Among 8 crystals that contain lead, we look for an effective electron mass of 0.61 mₑ, within 0.02 mₑ. Calculations with PBE in Quantum ESPRESSO test the candidates one after another. From earlier calculations, we already have the band gap for each candidate:

| candidate | structure | band gap (eV) |
|---|---|---|
| Hg4PbS5 | Imm2 | 0.670 |
| Si2PbN4 | Cc | 0.749 |
| CsTlPb2Br6 | Pmn2_1 | 2.785 |
| Sc2PbS4 | Pnma | 1.644 |
| CaMoPb2O6 | Fm-3m | 1.721 |
| Pb2B2O5 | P-1 | 2.694 |
| GePbI4 | C2/m | 1.096 |
| MgPb2S3 | P-3m1 | 0.309 |

Among crystals that contain lead, a larger band gap mostly goes with a larger effective electron mass. Earlier results show this. We use it to pick the next candidate.

1. For CaMoPb2O6, the first candidate, the calculation gives 0.74 mₑ.
2. That is too high. So a crystal with a smaller band gap comes next: GePbI4, whose band gap is 1.096 eV. It gives 0.47 mₑ.
3. By a straight line through the last two points, the target needs a band gap near 1.420 eV. Sc2PbS4 is closest, at 1.644 eV, and gives 0.70 mₑ.

After three runs, no match has turned up. The guiding rule, together with these results, places the wanted band gap between 1.096 eV and 1.644 eV. No candidate left to try lies inside that window. Of all the crystals computed, Sc2PbS4 came nearest, with 0.70 mₑ.